Among 8 single layers, a crystal with an electron affinity within 0.090 eV of 2.435 eV is sought. Each candidate is calculated in turn with r2SCAN+D3(BJ), using GPAW. The structures used here had been relaxed with r2SCAN in a previous step.

Values of the band gap for all candidates were available from earlier calculations and are collected below.

| candidate | band gap (eV) |
|---|---|
| BiSbTe2Se | 0.885 |
| InSe | 1.939 |
| Al3Se2S | 2.303 |
| SnO | 3.427 |
| Bi2Sb2TeSe5 | 0.872 |
| MgO | 3.544 |
| InS | 2.205 |
| InTe | 1.870 |

For single layers, earlier results indicate that the electron affinity is mostly smaller where the band gap is larger. The choice of candidates follows this.

The search begins with MgO. Its electron affinity is 1.648 eV. Being below the target, this calls for a smaller band gap. Al3Se2S, at 2.303 eV, gives 3.825 eV. This lies above the target. With its larger band gap of 3.427 eV, SnO is calculated next and gives 2.385 eV. The crystal matches the target value 2.435 eV within the tolerance, which ends the search.